For KI (rock salt), the biaxial strain in the plane normal to [001] is varied until the volume per atom is 47.56 Å³ within 0.10 Å³. Each run is a PBE calculation in the unnamed code. The settings open to us are limited to -1.5, 0, +1, +1.5 and +2 %.

The first run, at 0 %, gives 46.32 Å³.

Current result too low, and stretching a crystal usually gives it more volume, so the search moves to +1 %. Result: 47.10 Å³.

A straight line through the last two runs reaches the target at about +1.59 %. The nearest available setting is +1.5 %, which gives 47.49 Å³.

This is within the tolerance, so the search ends.